Searching films with (101) faces that contain gold for a target work function

Our task is to find, among 9 films with (101) faces that contain gold, a crystal with a work function of 3.34 eV, within 0.07 eV. Each candidate is calculated in turn with r2SCAN, using the unnamed code. The table below gives the mean nearest-neighbour distance of every candidate, taken from earlier calculations.

| candidate | crystal structure | film | mean nearest-neighbour distance (Å) |
|---|---|---|---|
| TiAu4(101) | I4/m | 16.9 Å | 2.761 |
| ZnAuPd2(101) | – | 9 Å, Au at the surface | 2.580 |
| V8Au(101) | I4/mmm | 11.6 Å | 2.460 |
| Zr4AgAu(101) | P4/mmm | 12.5 Å | 2.968 |
| Th4AgAu(101) | – | 9 Å, Au at the surface | 3.064 |
| Sc3AuRu2(101) | P4/mmm | 12.3 Å | 2.680 |
| Th4CuAu(101) | – | 9 Å, Au at the surface | 2.969 |
| Nb8Au(101) | I4/mmm | 6.4 Å | 2.679 |
| Th4AlAu(101) | – | 9 Å, Au at the surface | 3.018 |

For films with (101) faces that contain gold, earlier results suggest that the mean nearest-neighbour distance and the work function tend to move in opposite directions: a larger mean nearest-neighbour distance mostly comes with a smaller work function. This helps us choose among the candidates.

We start with Th4AlAu(101), whose work function comes out as 3.19 eV. To raise the result, a candidate with a smaller mean nearest-neighbour distance is selected: Th4CuAu(101) (2.969 Å), giving 3.31 eV. The result lies close enough to the target of 3.34 eV, and this crystal is therefore the one sought.